The question here is which of 9 crystals that contain tantalum has an elastic constant C12 of 199.29 GPa, within 4.00 GPa. The elastic constant C12 is calculated for one candidate at a time with PBE in Quantum ESPRESSO. The table below lists the formation energy of each candidate, taken from earlier calculations.

```
candidate	structure	formation energy (eV/atom)
TiTaRu2	Heusler	-0.5385
HfTa3C4	Pm-3m	-0.7570
TaRuC2	P4/mmm	0.1305
TaN	WC type	-1.1549
TaN	rock salt	-0.8584
LuTaO4	I-4m2	-3.2577
TiTaAl5Co	P4/mmm	-0.2332
ScTaO4	I-4m2	-3.1858
CaTaO3	cubic perovskite	-2.7551
```

For crystals that contain tantalum, earlier results indicate that a higher formation energy usually comes with a higher elastic constant C12. The search uses this as a guide.

1. First, LuTaO4 is calculated, giving an elastic constant C12 of 92.49 GPa.
2. Too low a result points to a higher formation energy, and TaN (WC type), at −1.1549 eV/atom, is calculated next, yielding 202.43 GPa.

This crystal is therefore the one that was sought.